Which of the crystals that contain magnesium reaches a given volume per atom

The question here is which of 9 crystals that contain magnesium reaches a volume per atom of 11.53 Å³, within 0.60 Å³. Candidates are calculated one after the other with PBEsol, using VASP 6.6.1.

Each candidate's mean atomic mass was available from the start and is listed below.

```
candidate    structure  mean atomic mass (u)
MgAl2SnO6          R32                    29
MgCdAsCl         P-6m2                    62
Li3Mg5           Im-3m                    18
Mg2ZnCdS4         C2/m                    44
MgHg4SeS4          R3m                   103
Mg7HgTe2Se6       Amm2                    69
MgSnN2            R-3m                    43
Mg2MnFeO6       P4/mmm                    26
MgTi2NiO6           R3                    27
```

The choice of candidates is guided by earlier results for crystals that contain magnesium. In these, a higher mean atomic mass has mostly come with a larger volume per atom. The search begins with MgTi2NiO6, which gives 10.00 Å³. Too low, so the next choice is MgSnN2, whose mean atomic mass is higher (43 u). The result is 11.22 Å³. This is the crystal that was looked for, found after two runs.